The strain along [0001] under uniaxial stress at which the minimum direct gap of LiNbS2 (P6_3/mmc) attains 1.553 eV, to within 0.007 eV, is to be determined. For this purpose, calculations are carried out with LDA using FLEUR MaX-R8.1. All calculations were performed on structures that had been relaxed with PBEsol beforehand. The settings open to calculation are restricted to -1.5, -1, -0.5 and 0 %.

A first calculation is made at -1 %, giving 1.536 eV. The value obtained is too low. To establish which way to go, a further run is carried out at -1.5 %, which yields 1.501 eV. The direction of the last step must be reversed, and the run at 0 %, on the other side, gives 1.608 eV. The results at -1 % and 0 % bracket the target. A run is therefore made at -0.5 %, between them, and yields 1.572 eV. Although the results for the neighbouring settings -1 % and -0.5 % lie on either side of the target of 1.553 eV, both fall outside the tolerance. The best available result is therefore that for -1 %, namely 1.536 eV. If the result is assumed to vary linearly between -1 % and -0.5 %, the target corresponds to about -0.76 %.